Which of the crystals that contain tantalum has the formation energy I want?

My aim was a crystal with a formation energy of -2.800 eV/atom, within 0.100 eV/atom, chosen from 12 crystals that contain tantalum. I calculated each candidate's formation energy in turn with MACE-MPA-0 in MACE. Here is the mean nearest-neighbour distance of each candidate, as found in earlier calculations.

\begin{tabular}{lr}
\hline
candidate & mean nearest-neighbour distance (Å) \\
\hline
TaCo3 (I4/mmm) & 2.573 \\
TiTaSiGe (Pmmn) & 2.586 \\
LaTaSi2O8 (I-4m2) & 1.757 \\
Ta5Nb (R-3m) & 2.847 \\
TaNb7P8 (P2/m) & 2.454 \\
TaNb3As2P2 (Cm) & 2.547 \\
SrCaTa2O6 (I-42m) & 2.146 \\
Ta3VN5 (Cm) & 2.073 \\
TaO2 (I4\_1/a) & 1.994 \\
Ta2N3 (Pnma) & 2.136 \\
HfTa2V2C5 (Imm2) & 2.166 \\
Ta6WGe7 (C2/m) & 2.624 \\
\hline
\end{tabular}

For crystals that contain tantalum, earlier results show a clear tendency: a larger mean nearest-neighbour distance mostly comes with a higher formation energy. I let this guide the choice. First up is HfTa2V2C5, with a formation energy of -0.627 eV/atom. The result is above the target, so I picked LaTaSi2O8, whose mean nearest-neighbour distance is smaller at 1.757 Å. It gives -3.018 eV/atom. The result is below the target, so I picked TaO2, whose mean nearest-neighbour distance is larger at 1.994 Å. It gives -2.762 eV/atom. So this is the crystal the search was meant to find.